The aim is to identify the biaxial strain in the (0001) plane for which SiC (P6_3mc) exhibits a maximum zone-centre phonon frequency without LO shift of 903.9 cm⁻¹ within 1.0 cm⁻¹. The calculations employ PBE as implemented in VASP. Calculations could be carried out only at -1, 0, +1 and +2 %.

A first calculation is made at 0 %, giving 894.1 cm⁻¹.

This value is too low, and since a single run does not indicate the direction of change, a second run is made at -1 %. It gives 904.4 cm⁻¹.

This falls within the tolerance, and the search is accordingly concluded.

An interpolation between the calculated points places exactly 903.9 cm⁻¹ at about -0.95 %.